The task is to find, among 12 crystals of space group Imm2, one whose band gap is 3.51 eV within 0.20 eV. Calculations use LDA in GPAW 26.7.0, one crystal at a time. Structures were relaxed beforehand with PBEsol.

The candidates and their known mean atomic masses:

| candidate | mean atomic mass (u) |
|---|---|
| BaSrTi2O6 | 41.7 |
| GaSb2As2P | 82.3 |
| YScAl2O6 | 28.4 |
| AlIn2Sb2P | 88.5 |
| Na2LiN3O6 | 15.9 |
| TaNbCrN3 | 61.3 |
| AlGa2As3 | 65.2 |
| Hf2Pb4Sb2O13 | 78.0 |
| NaLiC2 | 13.5 |
| LiNO2 | 13.2 |
| GaIn2As2P | 80.0 |
| LaYAl2O6 | 37.8 |

Earlier results for crystals of space group Imm2 show that those with a higher mean atomic mass mostly have a smaller band gap. This guides the choice here. The first candidate is GaIn2As2P. Its band gap comes out at 0.00 eV. Too low. Next comes NaLiC2, with a lower mean atomic mass of 13.5 u, giving 3.42 eV. With this result the search is complete: this crystal meets 3.51 eV.